One at a time, 12 films that contain gallium are calculated with PBEsol in VASP 6.6.1 until one shows a band gap of 0.51 eV, within 0.05 eV.

Values of the mean nearest-neighbour distance for all candidates are available from earlier calculations and appear below.

| candidate | crystal structure | film | mean nearest-neighbour distance (Å) |
|---|---|---|---|
| Ti2Ga3Ge3(100) | – | 8 Å, Ge at the surface | 2.648 |
| Ga2In3P5(100) | C2 | 18.0 Å | 2.419 |
| GaInSbAs(11-20) | P3m1 | 6.5 Å | 2.536 |
| GaBN2(11-20) | P3m1 | 4.3 Å | 1.583 |
| AlGaS3(001) | C2/m | 13.5 Å | 2.262 |
| Al4GaSb3P2(11-20) | R3m | 8.3 Å | 2.495 |
| Al3Ga2Sb4As(11-20) | R3m | 8.6 Å | 2.589 |
| Ga3In2SbAs4(11-20) | R3m | 8.4 Å | 2.497 |
| GaInSb2(100) | Pmn2_1 | 6.7 Å | 2.687 |
| GaInN2(010) | Pmc2_1 | 17.5 Å | 1.986 |
| Ga2AsP(11-20) | P3m1 | 9.8 Å | 2.365 |
| Ga2InSb3(11-20) | P3m1 | 6.6 Å | 2.677 |

The choice is guided by earlier results for films that contain gallium: in these, a larger mean nearest-neighbour distance mostly comes with a smaller band gap.

1. The first candidate is GaBN2(11-20), and its band gap comes out as 1.47 eV.
2. Since the result is too high, the next candidate has a larger mean nearest-neighbour distance. This is AlGaS3(001), at 2.262 Å, and it gives 1.26 eV.
3. With the result above the target, GaInSb2(100) is chosen for its larger mean nearest-neighbour distance of 2.687 Å. It gives 0.52 eV.

The crystal thus meets the target within the tolerance, and the search ended.